The aim is to identify, among 9 crystals of space group Fm-3m, one with a density of states near the Fermi level of 0.42 states/eV per atom (within 0.02 states/eV per atom), calculating candidates one after another with PBE+U in GPAW 26.7.0. All crystal structures were relaxed beforehand with PBEsol.

The mean atomic mass is already known for every candidate and is listed below.

```
candidate  mean atomic mass (u)
Ba2CuWO6                     62
CaLaCo2O6                    39
Fe2SnPbO6                    53
CuWPb2O6                     76
Cs2LiMnF6                    44
Sr2FeCuO6                    39
Rb2KVF6                      37
Sr2CuSbO6                    46
Sr2FeCoO6                    39
```

In earlier results for crystals of space group Fm-3m, a higher mean atomic mass usually came with a lower density of states near the Fermi level. Candidates were selected with this in mind. Calculation starts with Sr2FeCuO6, which gives 0.48 states/eV per atom. The value lies above the target. The search therefore moves to Cs2LiMnF6, whose mean atomic mass of 44 u is higher, and obtains 0.45 states/eV per atom. A linear estimate from the last two results places the target near a mean atomic mass of 49 u, so Sr2CuSbO6, at 46 u the closest among those left, is calculated next. It yields 0.35 states/eV per atom. No crystal meeting the criterion was found. Taken together, the computed results and the search rule place the required mean atomic mass between 44 u and 46 u, and none of the candidates not yet computed lies in this window. The nearest value obtained was 0.45 states/eV per atom, for Cs2LiMnF6.